# Finding the biaxial strain in the (11-20) plane that gives AgInTe2 (R3m) a chosen volume per atom

The volume per atom of AgInTe2 (R3m) is to reach 35.109 Å³ within 0.040 Å³. The biaxial strain in the (11-20) plane needed is found by calculations with PBE in Quantum ESPRESSO. Of all settings, only -0.8, 0, +0.8 and +1.6 % can be used for runs.

The first run, at +0.8 %, gives 35.630 Å³. The value so far is too high. Since stretching a crystal usually gives it more volume, the next setting is -0.8 %, which gives 35.088 Å³. That matches 35.109 Å³ within tolerance, and the search stops here, after two runs.